Determination of the biaxial strain in the (100) plane at which MgGeO3 (Cmcm) reaches a specified band gap

The question addressed here is what biaxial strain in the (100) plane gives MgGeO3 (Cmcm) a band gap of 5.34 eV, within 0.01 eV. It is answered by a sequence of HSE12 calculations in the unnamed code. The crystal structures had been relaxed with r2SCAN before these calculations were performed. Calculations are available only at the following settings: -1, -0.5, 0, +0.5 and +1 %.

At 0 %, the initial calculation yields 5.28 eV. This is below the target. Since a single run does not show which direction to take, a second run is made at +1 %. It gives 5.13 eV. A straight line through the last two runs reaches the target at about −0.40 %. The nearest available setting is −0.5 %, which gives 5.34 eV. The result is within the tolerance, so no further run is needed. In total, three runs were made.